Matching a wanted band gap among crystals of space group Cm

Using HSE06 in VASP, we calculate the band gap of 9 crystals of space group Cm one by one until one reaches 1.70 eV within 0.08 eV. All calculations use structures relaxed with r2SCAN. The mean atomic mass of each candidate is already known:

\begin{tabular}{lr}
\hline
candidate & mean atomic mass (u) \\
\hline
TaNb2VO10 & 41.3 \\
Sc2AlGaN4 & 30.3 \\
GaIn5As3P3 & 80.1 \\
Al2InBi2As & 110.3 \\
Si5PbC6 & 35.0 \\
CrW3O12 & 49.7 \\
YGaIn4N6 & 58.5 \\
Sn8Pb2Te5Se5 & 119.8 \\
GaGe2SbTe5 & 108.3 \\
\hline
\end{tabular}

Earlier results for crystals of space group Cm show that those with a higher mean atomic mass mostly have a smaller band gap. This guides the choice. We start with GaIn5As3P3. Its band gap comes out as 0.95 eV. Since the value is too low, we pick CrW3O12, whose mean atomic mass is lower at 49.7 u. The result is 2.28 eV. A straight line through the last two results meets the target at a mean atomic mass of about 63.0 u, so we calculate YGaIn4N6, the nearest remaining at 58.5 u, and get 1.65 eV. This crystal is therefore the one looked for. Search complete after three runs.